A search was made for the pressure at which the birefringence of ZrNCl (R-3m) equals -0.4029 to within 0.0040, using PBE+D3(BJ) as implemented in VASP. Calculations are available only at 0, 1.5, 3 and 4.5 GPa, so the search is confined to these settings.

The search begins at 1.5 GPa, where the value is -0.4266. The result lies below the target. To find out which way to go, a further run at 3 GPa was performed, which gives -0.4044. This is close enough to the target of -0.4029, and the search ended after two runs.